Which of these 8 crystals that contain iron has a net spin moment per atom outside the frozen 4f shells of 0.69 μB, within 0.05 μB? Each candidate is calculated in turn, with PBE in VASP.

The table lists the volume per atom of each candidate. The values come from earlier calculations.

| candidate | structure | volume per atom (Å³) |
|---|---|---|
| Ho2FeSi3 | P6_3/mmc | 18.25 |
| PrTmFe4Co13 | R3m | 12.97 |
| DyTiFe5Co6 | Imm2 | 12.69 |
| Nd3Fe4Ni9B2 | P6/mmm | 13.60 |
| TbFe4P12 | Im-3 | 13.86 |
| Sm11Mg9Fe4 | Cmmm | 25.67 |
| DyAlFe | Amm2 | 18.01 |
| TbV2Fe10 | Immm | 12.91 |

In crystals that contain iron, the net spin moment per atom outside the frozen 4f shells is mostly smaller where the volume per atom is larger. Earlier results show this, and we use it to choose.

First candidate: DyAlFe, giving 0.53 μB. The value falls short. The choice moves to a smaller volume per atom: TbFe4P12, at 13.86 Å³. It gives 0.00 μB. TbFe4P12 breaks the rule of thumb. Its result lies further from the target. Other factors besides the volume per atom matter. The search continues. Since the result is too low, the next candidate has a smaller volume per atom. This is TbV2Fe10, with 12.91 Å³. Its result: 1.28 μB. Draw a straight line through the last two results. The target falls at a volume per atom of roughly 13.35 Å³. Next: Nd3Fe4Ni9B2, with 13.60 Å³. It gives 0.68 μB. This crystal matches the target 0.69 μB. The search stops after four runs.